Using PBEsol in the unnamed plane-wave code, we look for the biaxial strain in the (001) plane at which YIn3 (Cu3Au type) reaches a density of 7.839 g/cm³, allowing 0.020 g/cm³ either way. Runs can only be done at the following settings: -4.5, -3, -1.5 and 0 %.

Starting at 0 %, we get 7.562 g/cm³. We know that stretching a crystal usually lowers its density. With the current value too low, that points toward -3 %, which comes out at 7.852 g/cm³. With that, the result is inside the tolerance and no further runs are needed. Interpolating between the runs, we would expect exactly 7.839 g/cm³ at about -2.87 %.